The task in this entry is to find the pressure at which the density of BN (P-6m2) comes to 2.514 g/cm³, with a tolerance of 0.010 g/cm³. I use LDA in GPAW 26.7.0. Calculations can be done at 0, 1.5, 3 and 6 GPa and at no other settings.

A first calculation at 6 GPa yields 2.688 g/cm³. I next try 1.5 GPa, because the current value is too high and pressure raises the density. The run gives 2.513 g/cm³. This result lies close enough to 2.514 g/cm³, and the search ends after two runs.